# Searching crystals that contain bromine for a target refractive index

We want to find, among 11 crystals that contain bromine, one with a refractive index of 2.018, give or take 0.010. Candidates are calculated one after another with r2SCAN+D3(BJ) in the unnamed code. From previous calculations, the band gap of each candidate is as follows.

| candidate | band gap (eV) |
|---|---|
| SnAs2H22C16Br6F2 (P-1) | 2.3 |
| Be2I3Br (Cm) | 4.6 |
| Ag4BrCl3 (P-43m) | 1.6 |
| AgBr (zinc blende) | 1.5 |
| BeIBr (Ima2) | 5.0 |
| LaBr2Cl (Pm) | 3.8 |
| BeBr2 (Ibam) | 6.0 |
| Be2IBr3 (Cm) | 5.4 |
| Ag4Br3Cl (P-43m) | 1.5 |
| LaScBr4Cl2 (Pm) | 2.7 |
| ScBr2Cl (Pm) | 2.8 |

For crystals that contain bromine, previous results suggest that the refractive index is usually lower when the band gap is larger. This steers the search.

1. Starting with BeIBr, the result is 1.803.
2. This is below the target, so we move to a crystal with a smaller band gap, namely Ag4BrCl3 (1.6 eV), which gives 1.922.
3. The value falls short of the target, which points to a smaller band gap. The next candidate is AgBr, with 1.5 eV, giving 2.012.

That matches the target of 2.018, and the search stops after three runs.